The search concerns Mg2Ge (antifluorite) and asks which uniaxial strain along z brings its volume per atom to 20.20 Å³, within 0.04 Å³. The answer is obtained from LDA calculations in the unnamed code. Calculations are available only at -3, -2.5, -2, -1.5, -1, -0.5, 0, +0.5, +1, +1.5, +2, +2.5 and +3 %.

The first run, at +1.5 %, gives 21.01 Å³. Stretching a crystal usually gives it more volume, as is known. As the value so far is too high, the search continues with +1 %, which produces 20.91 Å³. A straight line through the two most recent results suggests the target near −2.55 %. The closest available setting is at −2.5 %, and there the value is 20.19 Å³. The result meets the target of 20.20 Å³ within the tolerance, so the search stops after three runs.